# A search over shear strain between [001] and [110] for a target minimum direct gap of MgO (rock salt)

We want to find the shear strain between [001] and [110] at which the minimum direct gap of MgO (rock salt) reaches 4.459 eV, within 0.010 eV. To answer this, we run calculations with PBEsol in ABINIT 10.8.3. Our runs are limited to the settings 0, +2.25, +4.5 and +6.75 %.

We start at 0 % and obtain 4.651 eV.
I start at one end of the range, and the result is too high. This leaves settings on one side only. With +2.25 %, the value becomes 4.561 eV.
A straight line through the last two runs reaches the target at about +4.8 %. The nearest available setting is +4.5 %, which gives 4.461 eV.
The search stops here, with three runs in total, because this value matches 4.459 eV closely enough.